For MgSnO2 (single layer), the biaxial strain in its plane that gives an electron affinity of 2.906 eV, within 0.010 eV, is sought with r2SCAN calculations in VASP. Runs can be made at -2, -1, 0, +1 and +2 % and at no other settings.

At 0 %, the result is 2.839 eV.

That is too low, and one run does not show which way to go. A second run at -2 % gives 2.972 eV.

A straight line through the last two runs reaches the target at about -1.0 %. The nearest available setting, -1 %, gives 2.901 eV.

That meets the target of 2.906 eV within tolerance. The search stops here, after three runs.